**The defect formation energy across point defects in crystals that contain titanium and how to hit a target**

We search 16 point defects in crystals that contain titanium for a defect formation energy of 0.9 eV, within 0.2 eV, calculating one candidate after another with PBEsol as implemented in Quantum ESPRESSO 7.5. The table below summarizes what earlier calculations give for the outward shift of the neighbours of each candidate.

```
candidate,crystal structure,defect,mean outward shift of neighbours (Å)
ZrTiPb2O6,P4mm,"O vacancy (next to 2 Ti), cell of 29 atoms",0.16
Ti2InC,P6_3/mmc,"C vacancy, cell of 31 atoms",0.07
MgTi2O4,spinel,"Mg vacancy, cell of 27 atoms",0.10
TiAlNi2,Heusler,"Al-on-Ni antisite, cell of 32 atoms",0.08
TiWN2,P-3m1,"W vacancy, cell of 35 atoms",0.05
TiTaNb2Si4,Pmm2,"Si-on-Ti antisite, cell of 32 atoms",-0.01
HfTiO4,P2_1,"Hf vacancy, cell of 23 atoms",0.15
BaTi2Sb2S,P4/mmm,"Ti vacancy, cell of 23 atoms",-0.07
ZrTi2N3,P-3m1,"N vacancy (next to 3 Ti and 3 Zr), cell of 23 atoms",0.05
Ti4Pt4SiGe3,Amm2,"Ti vacancy (site 2 of 3), cell of 23 atoms",-0.01
BaSrTi2O6,P4mm,"O vacancy (site 4 of 4), cell of 29 atoms",0.10
Ti2CN,R-3m,"Ti vacancy, cell of 27 atoms",0.07
Ti2SnBrN3,P4/mmm,"N vacancy (6-fold site), cell of 27 atoms",-0.04
HfTiB4,P6/mmm,"Ti vacancy, cell of 23 atoms",0.00
TiIrO4,Cmmm,"O vacancy (next to 1 Ir and 2 Ti), cell of 23 atoms",-0.04
TiWAs2,Imm2,"W vacancy, +1% biaxial strain in the (010) plane, cell of 35 atoms",-0.04
```

Looking at earlier results for point defects in crystals that contain titanium, a larger outward shift of the neighbours usually comes with a higher defect formation energy. The search makes use of this. First up is the Ti vacancy in BaTi2Sb2S, which gives 0.6 eV. The value falls short, so we move to the N vacancy in Ti2SnBrN3, with a larger outward shift of the neighbours of −0.04 Å, and obtain 0.8 eV. This is the crystal we were looking for, so the search stops here.